Among films with (11-20) faces that contain fluorine: a crystal with a target ionisation energy

An ionisation energy of 2.3 eV is wanted, within 0.2 eV. The candidates are 11 films with (11-20) faces that contain fluorine. Each is calculated in turn, with PBEsol in VASP.

Earlier calculations give the following values of band gap for the candidates.

```
candidate             crystal structure                   film  band gap (eV)
CaLiAlF6(11-20)                    P312                  5.0 Å            6.2
AgHF2(11-20)                       R-3m                  3.7 Å            2.5
RbAsF6(11-20)                       R-3                  7.6 Å            5.4
K3Ca3C3S2O7F3(11-20)                  –  8 Å, S at the surface            3.5
MgZnNF(11-20)                     P-6m2                  3.5 Å            2.4
CaHfO2F2(11-20)                     R3m                  3.7 Å            4.3
CaCdF4(11-20)                      R-3m                  7.6 Å            4.0
LiAgF2(11-20)                  P6_3/mmc                  4.4 Å            1.9
KBrF6(11-20)                        R-3                 11.3 Å            3.7
BaSrNF(11-20)                       R3m                  7.7 Å            0.7
LaSeF(11-20)                   P6_3/mmc                  6.3 Å            1.8
```

The choice is guided by earlier results for films with (11-20) faces that contain fluorine. In these, a larger band gap mostly went with a higher ionisation energy.

The first choice is LiAgF2(11-20), with a result of 6.1 eV.

The result is too high. A smaller band gap is therefore sought. BaSrNF(11-20) is chosen (0.7 eV), and it gives 2.2 eV.

With this crystal, the search is complete after two runs.